Search among crystals that contain gallium for a given band gap

Among 9 crystals that contain gallium, a crystal with a band gap of 0.8 eV, within 0.1 eV, was sought. Candidates were calculated one after another with LDA in CP2K. Structural relaxation had been carried out earlier with a different method, PBE.

The candidates and their known values of mean atomic mass were as follows.

<table>
<tr><th>candidate</th><th>structure</th><th>mean atomic mass (u)</th></tr>
<tr><td>Ga5As3P2</td><td>R3m</td><td>64</td></tr>
<tr><td>Sc2AlGaO6</td><td>R3</td><td>28</td></tr>
<tr><td>Sc3GaN4</td><td>I4/mmm</td><td>33</td></tr>
<tr><td>GaCo2Sn</td><td>P4/mmm</td><td>77</td></tr>
<tr><td>Ga8P7N</td><td>Fm-3m</td><td>49</td></tr>
<tr><td>MgCr6Al2GaAs3</td><td>P-6m2</td><td>53</td></tr>
<tr><td>Sc8AlGaN10</td><td>R-3m</td><td>30</td></tr>
<tr><td>ScAlGaN3</td><td>Imm2</td><td>31</td></tr>
<tr><td>Ga2In2As3P</td><td>R3m</td><td>78</td></tr>
</table>

Earlier results for crystals that contain gallium had shown that those with a higher mean atomic mass mostly had a smaller band gap. This guided the choice of candidates.

The search started with Ga8P7N, for which the result was 0.0 eV.

The value lay below the target. Sc3GaN4, with a lower mean atomic mass of 33 u, was calculated next and gave 0.5 eV.

A result that low called for a lower mean atomic mass. The next candidate, Sc2AlGaO6, with a mean atomic mass of 28 u, gave 4.3 eV.

Following a straight line through the two latest results, the target lay at a mean atomic mass of about 33 u. ScAlGaN3, at 31 u, was the nearest of those left and gave 1.5 eV.

The search ended without a match. From the results so far and the rule that guided the search, the wanted crystal was expected to have a mean atomic mass between 31 u and 33 u, but none of the untried candidates fell in that range. The closest result was that of Sc3GaN4, at 0.5 eV.